Among 14 crystals of space group Amm2, we search for one whose volume per atom is 13.8 Å³ within 0.2 Å³. The candidates are calculated one by one with PBE+U, using VASP. The table below lists the mean atomic mass of each candidate, which is already known.

```
candidate     mean atomic mass (u)
Ca2TmMn4O8                      40
Rb4CoCu3F12                     41
Ba3SmV2O8                       57
K4ZnFe3F12                      31
BaNb5VO16                       40
SrV6O16                         28
MgCo2SnO6                       36
TbFe2SnO6                       49
Eu3Ga6Co7Ni2                    78
La3Co2PbO8                      62
Na2Co2C3O9                      21
La3GdCu5As8                     88
V9FeO15F5                       28
Mn4NiO5                         36
```

For crystals of space group Amm2, earlier calculations show that the volume per atom is mostly larger where the mean atomic mass is higher. We made use of this trend when choosing candidates. The search begins with TbFe2SnO6. Its volume per atom is 13.3 Å³. To bring the value up, we take La3Co2PbO8, which has a higher mean atomic mass (62 u). This gives 13.7 Å³. Since this crystal meets the target, we stop here.